## A crystal with the wanted band gap among crystals that contain copper

Goal: find which of 16 crystals that contain copper has a band gap of 2.310 eV, within 0.060 eV. Candidates are calculated one at a time with HSEsol in VASP. Structures come from an earlier relaxation with PBE+D3(BJ). The candidates and their known mean atomic masses are listed below.

```
candidate,structure,mean atomic mass (u)
CuAgI2,P2_1/m,106.30
CuSbPCl,P3m1,62.93
CuBiAsCl,P3m1,95.72
InCuBr4,C2/m,83.00
CuCl,wurtzite,49.50
GaCuCl4,C2/m,45.84
Cu2WSe2S2,Fmm2,76.14
CuSbBr2F2,Pmn2_1,63.85
LaCuBi2Se5,P3m1,112.81
CuBiPCl,P3m1,84.74
CuBiSbCl,P3m1,107.43
GaCuBr4,C2/m,75.48
CuCl,I4_1/amd,49.50
CuTe2I,P2_1/c,111.41
CuTe2Br,P2_1/c,99.66
CuTe2Cl,P2_1/c,88.55
```

Among crystals that contain copper, a higher mean atomic mass has mostly gone with a smaller band gap in earlier results, and the choice follows this.

1. GaCuBr4 comes first and gives 1.599 eV.
2. The value falls short, so we choose a lower mean atomic mass. CuCl (wurtzite), with 49.50 u, gives 2.320 eV.

This is the crystal that was looked for, and the search ends.